For Cu3Au5Sn8 (C2/m), the biaxial strain in the (001) plane yielding a volume per atom of 22.367 Å³ to within 0.020 Å³ is sought. MACE-MPA-0 calculations with MACE are used for this purpose. The accessible settings were limited to -1.5, -0.75, 0, +0.75 and +1.5 %, and no intermediate values were considered.

The search is started at 0 %, where 22.144 Å³ is obtained.

+1.5 % was tried next, because the value so far was too low and stretching a crystal usually gives it more volume. It gave 22.380 Å³.

This result is within the tolerance, so the search was concluded.

If the runs are interpolated, exactly 22.367 Å³ is reached at about +1.417 %.